# Finding a crystal with a set effective hole mass among crystals of three elements

Which of 9 crystals of three elements has an effective hole mass of 1.00 mₑ, to within 0.03 mₑ? We calculate the effective hole mass with LAK in VASP 6.6.1, one candidate at a time. We did not relax the structures with the same method: that step had already been done with PBEsol. Earlier calculations give the following values of band gap for the candidates.

| candidate | band gap (eV) |
|---|---|
| ScBN2 (P3m1) | 2.513 |
| Zn2TeS (P-4m2) | 1.764 |
| Zn5SeS4 (R3m) | 2.674 |
| MgSc2O4 (I4/mmm) | 3.049 |
| Si5SnC6 (P3m1) | 1.630 |
| ZrNiSn (half-Heusler) | 0.706 |
| In7AsP6 (R3m) | 1.301 |
| Li3SbSe3 (R-3) | 2.144 |
| Al4Bi2O9 (Pbam) | 3.308 |

We let earlier results for crystals of three elements guide the choice. In those, a larger band gap mostly came with a larger effective hole mass.

The search opens with In7AsP6. Its effective hole mass is 0.27 mₑ. This is too low, so we turn to a crystal with a larger band gap: ScBN2, whose band gap is 2.513 eV. It gives 1.05 mₑ. This is too high, so we turn to a crystal with a smaller band gap: Li3SbSe3, whose band gap is 2.144 eV. It gives 0.98 mₑ. This crystal meets the requirement, which completes the search.